The question here is the pressure at which the density of Ta2O5 (I4/mmm) comes to 5.58 g/cm³, within 0.02 g/cm³. It is answered by calculations with PBE in ABINIT. Calculations can be done at 0, 2.5, 5 and 10 GPa and at no other setting.

At 0 GPa, the first run gives 5.49 g/cm³. It is known that pressure raises the density. With the current value too low, the search continues at 5 GPa, which yields 5.68 g/cm³. A linear estimate from the last two runs puts the target at about 2.4 GPa. The nearest available setting, 2.5 GPa, gives 5.59 g/cm³. The result lies close enough to 5.58 g/cm³, so the search stops after three runs.